Which biaxial strain in the (0001) plane gives the wanted band gap for ZnCdSn2O6 (R3)

For ZnCdSn2O6 (R3), I need the biaxial strain in the (0001) plane that brings the band gap to 1.235 eV, within 0.008 eV. The runs use PBEsol in VASP 6.6.1. I can only run the calculation at -0.5, 0, +0.5 and +1 %.

At 0 % the result is 1.189 eV. The result is too low. With only one point I do not know which way to move, so I run -0.5 %: 1.240 eV.

This result is within the tolerance, so no further runs are needed. Between the runs, the exact target of 1.235 eV would lie at about -0.451 %.